At which biaxial strain in the (001) plane does the volume per atom of HfO2 (P4_2/nmc) reach 10.63 Å³, within 0.03 Å³? Calculations with MACE-MPA-0 in MACE answer this. Calculations can only be carried out at the following settings: -3.6, -2.4, -1.2 and 0 %.

A first run is made at 0 %, and it gives 11.25 Å³. The value so far is too high. Since stretching a crystal usually gives it more volume, the next setting to try is -2.4 %, which gives 10.83 Å³. From a straight line through the two latest points, the target should be near -3.5 %. At -3.6 %, the nearest possible setting, we get 10.63 Å³. The search is therefore complete after three runs, with the result within the tolerance.